For SiO2 (C2), we seek the strain along [010] under uniaxial stress at which the volume per atom equals 17.12 Å³ within 0.01 Å³, using PBEsol calculations in VASP. For reference, the available settings are -3, -2, -1 and 0 %, and no others.

Starting at 0 %, the calculation gives 17.26 Å³.

The current value is too high. From physics, stretching a crystal usually gives it more volume, so the search steps to -2 %. This gives 17.12 Å³.

This falls within the tolerance, so the search is complete.